Tuning the uniaxial stress of Ta3Si2Ge4 (C222) through the strain along [001] under uniaxial stress

For Ta3Si2Ge4 (C222), the uniaxial stress is to be brought to 4.58 GPa, within 0.80 GPa, by varying the strain along [001] under uniaxial stress. Calculations with PBEsol in VASP supply the values. Runs can be performed at -2, -1, +1 and +2 % and at no other settings.

At -1 %, the starting point, the result is -4.36 GPa. The current result is too low, and more stretching needs more tensile stress. This points to +1 % as the next setting. The run there gives 4.05 GPa. With the target at 4.58 GPa, the result falls within the tolerance. The search therefore stops.